For Ba2CuO3 (Immm), the aim is to find the biaxial strain in the (001) plane at which the volume per atom comes to 17.2 Å³ within 0.1 Å³. Calculations with SCAN, carried out in VASP 6.6.1, settle the matter. At our disposal are runs at the settings 0, +1.2, +2.4 and +3.6 % and at no others, and it is within this set that the answer has to be found.

Starting at 0 %, one obtains 16.9 Å³. It is known that stretching a crystal usually gives it more volume. With the current value too low, this fixes the side on which the search must continue, and the run with +2.4 % returned 17.5 Å³. A straight line through the last two runs reaches the target at about +1.2 %. The nearest available setting is +1.2 %, which gives 17.2 Å³. With 17.2 Å³ at +1.2 %, the target of 17.2 Å³ is met, and the search ends after three runs.